Runs with PET-OMAD-S in UPET are used to find the pressure at which GaCuO2 (R-3m) has a c-axis thermal expansion coefficient at 300 K of 0.1 ×10⁻⁶/K, to within 0.1 ×10⁻⁶/K. Calculations are available only at the following settings: 0, 5, 10, 15 and 20 GPa.

The first run, at 15 GPa, gives -1.6 ×10⁻⁶/K. This is too low, and one run does not show which way to move, so a second run is made at 20 GPa. It gives -2.5 ×10⁻⁶/K.

A linear estimate based on the last two runs gives about 5.6 GPa. Taking the nearest available setting, 5 GPa, the result is -0.3 ×10⁻⁶/K. A straight line through the last two runs reaches the target at about 2.3 GPa. The nearest available setting is 0 GPa, which gives 0.1 ×10⁻⁶/K. That is close enough to 0.1 ×10⁻⁶/K, and no further runs are made. In total four runs were needed.

The following table gives each of these runs in turn, in the order in which they were carried out.

```
pressure (GPa)  c-axis thermal expansion coefficient at 300 K (×10⁻⁶/K)
15                                                                 −1.6
20                                                                 −2.5
5                                                                  −0.3
0                                                                   0.1
```